**Determination of the biaxial strain in the (010) plane at which TiTa5Ru6 (P2/m) reaches a target volume per atom**

The question is at which biaxial strain in the (010) plane the volume per atom of TiTa5Ru6 (P2/m) equals 15.661 Å³, to within 0.030 Å³. It is answered by PBE calculations carried out in VASP. Runs are available only at the following settings: -3, -2, -1 and 0 %.

Starting at 0 %, the result is 15.755 Å³. Because stretching a crystal usually gives it more volume, and the value obtained so far is too high, the search moves to -2 %. This run gives 15.439 Å³. A straight line through the two most recent results crosses the target at approximately -0.6 %. Calculated at -1 %: 15.600 Å³. Between -1 % and 0 %, two neighbouring settings, the computed value passes through the target of 15.661 Å³. Neither run lies within the tolerance, however. The nearest value, 15.600 Å³, belongs to -1 %. A linear fit through both results reaches the target at about -0.6 %.

Each run described above appears below, ordered by time of execution.

<table>
<tr><th>strain (%)</th><th>volume per atom (Å³)</th></tr>
<tr><td>0</td><td>15.755</td></tr>
<tr><td>-2</td><td>15.439</td></tr>
<tr><td>-1</td><td>15.600</td></tr>
</table>